**Finding the biaxial strain in the (0001) plane at which Si3N4 (P31c) has the desired minimum direct gap**

At what biaxial strain in the (0001) plane does the minimum direct gap of Si3N4 (P31c) reach 5.24 eV, within 0.03 eV? This is determined by calculations with PBE in GPAW. Runs may be made at -3, -2, -1 and 0 %. No other settings are possible.

At 0 %, the first calculation yields 4.72 eV. The first value, obtained at the extreme setting, falls short of the target. Only one side is left open, and the next run, with −2 %, gives 5.08 eV. From a straight line through the last two points, about −2.9 % is expected to meet the target. The nearest setting is −3 %, and it gives 5.22 eV. The target is 5.24 eV, and this result falls within the tolerance. The search ends after three runs.